**Searching over the pressure for a wanted density in AuSn (NiAs type)**

At which pressure does the density of AuSn (NiAs type) reach 12.655 g/cm³, within 0.030 g/cm³? Calculations with PBEsol+D3(BJ) in GPAW should answer this. Keep in mind that runs are restricted to 0, 2, 4 and 6 GPa.

We start at 0 GPa and get 12.057 g/cm³.

We are too low at the moment. Since pressure raises the density, 4 GPa is the sensible next step. It comes out at 12.479 g/cm³.

A straight line through the last two runs reaches the target at about 5.7 GPa. The nearest available setting is 6 GPa, which gives 12.671 g/cm³.

Close enough to the target of 12.655 g/cm³. The search ends after three runs.